Target: minimum direct gap = 2.6 eV ± 0.1 eV. Candidates: 12 crystals that contain selenium. Method: PBE in CP2K 2026.2, one candidate per run. Before the calculations reported here, each structure was relaxed using PBEsol. The mean atomic mass of each candidate, known beforehand, is given in the table.

```
candidate    structure  mean atomic mass (u)
Zn5SeS4            R3m                  53.4
Mg4Cd3Se3S4        R3m                  57.1
Zn4CdSeS4          R3m                  58.1
ZrSe2           Pca2_1                  83.1
BPSe4              I-4                  59.6
Cd3Se3O10         P2_1                  45.9
ZnHgSeS            R3m                  94.3
Zn6Te5Se          P3m1                  92.4
Pb5Se3S2        I4/mmm                 133.7
Mg8SeS7           P3m1                  31.1
AlGaIn2Se6          Cm                  80.0
Zn2TeSe         Pmn2_1                  84.3
```

The choice is guided by earlier results for crystals that contain selenium, in which a higher mean atomic mass was mostly accompanied by a smaller minimum direct gap.

Zn5SeS4 is calculated first. Its minimum direct gap is 1.6 eV.

The value is below the target, which calls for a lower mean atomic mass. Mg8SeS7, at 31.1 u, gives 2.6 eV.

The tolerance is met, and this crystal is the one looked for. The search took two runs.